Setting the volume per atom of ScAlGaInO6 (Cm) by biaxial strain in the (001) plane

The volume per atom of ScAlGaInO6 (Cm) depends on the biaxial strain in the (001) plane. Target: 12.190 Å³, tolerance 0.030 Å³. Each run is a MACE-MPA-0 calculation in MACE 0.3.16. The calculations cover -1.2, 0, +1.2 and +2.4 %. No other settings are available.

Start at -1.2 %. Result: 11.968 Å³.

It is known that stretching a crystal usually gives it more volume. The value is too low, so 0 % is the next setting. It gives 12.169 Å³.

This falls within the tolerance, and the search is done.